# A search of crystals that contain tantalum for a specified volume per atom

We sought, among 11 crystals that contain tantalum, a crystal with a volume per atom of 15.9 Å³ to within 0.6 Å³. Candidates were calculated one after another with PBE using SIESTA.

Below, each candidate is listed together with its known mean atomic mass.

```
candidate,structure,mean atomic mass (u)
Na4TaSbAs4,I222,69.4
TiTaNbC3,Imm2,59.6
TaVMoSi6,P2,55.2
Ti5TaC6,C2/m,41.0
TaPO4,Cmcm,46.0
TaCu,R-3m,122.2
Ta3Nb3CN5,Cm,75.3
TaRu3,P6_3/mmc,121.0
TaGe,zinc blende,126.8
TaBe2,cubic Laves,66.3
TiTaNb2Re4,P2_1/m,144.9
```

For crystals that contain tantalum, earlier results indicate that the volume per atom is mostly larger where the mean atomic mass is higher. The search made use of this relation. We began with TaBe2, for which the volume per atom is 11.6 Å³. To raise the result, we selected a crystal with a higher mean atomic mass: Ta3Nb3CN5, at 75.3 u. Its calculation yields 10.9 Å³. The value for Ta3Nb3CN5 departs further from the target, against the expected trend, so the mean atomic mass evidently does not determine the outcome alone. As the result falls short of the target, we turned to a crystal with a higher mean atomic mass, namely TaCu (122.2 u), which yields 15.5 Å³. This crystal thus satisfies the target of 15.9 Å³ within the tolerance and is the one sought.